Task: find the strain along [0001] under uniaxial stress at which the volume per atom of InAgAu2Sn (P3m1) reaches 22.80 Å³, within 0.01 Å³. Calculations with PBE in VASP 6.6.1 answer this. At 0, +1.5, +3 and +4.5 % a run is possible, and at no other setting.

The first run, at 0 %, gives 22.64 Å³. Current value: too low. It is known that stretching a crystal usually gives it more volume. Accordingly, +3 % comes next and gives 22.80 Å³. Close enough to 22.80 Å³. The search stops after two runs.